Determination of the biaxial strain in the (0001) plane at which Li2BrCl (P3m1) attains a target mean nearest-neighbour distance

The question addressed was at which biaxial strain in the (0001) plane the mean nearest-neighbour distance of Li2BrCl (P3m1) attains 2.358 Å, within 0.001 Å. It was answered by revPBE+D3(BJ) calculations performed with VASP. Calculations can be performed only at the following settings: -1, 0, +1 and +2 %.

A first calculation was made at 0 %, yielding 2.365 Å. So far the result is too high. It is known that stretching a crystal usually moves its atoms apart. Accordingly, -1 % is chosen as the next setting, and 2.358 Å is obtained. The tolerance is met, and the search is concluded with two runs in total.